Finding the pressure that gives Nb2ZnSe6 (P4_2/mnm) a target lattice parameter a

Calculations with PBE in VASP are used to find out at which pressure the lattice parameter a of Nb2ZnSe6 (P4_2/mnm) equals 6.0451 Å, to within 0.0100 Å. No run can be made at settings other than 0, 2, 4, 6 and 8 GPa.

The search starts at 0 GPa, where the result is 6.2137 Å.

Because pressure usually shortens the lattice parameters, and the value so far is too high, the workflow moves to 4 GPa. This run gives 6.0960 Å.

The last two results define a straight line that reaches the target at about 5.7 GPa. Since the closest setting available is 6 GPa, the next run uses it and gives 6.0496 Å.

The search is complete after three runs, because this value is within the tolerance.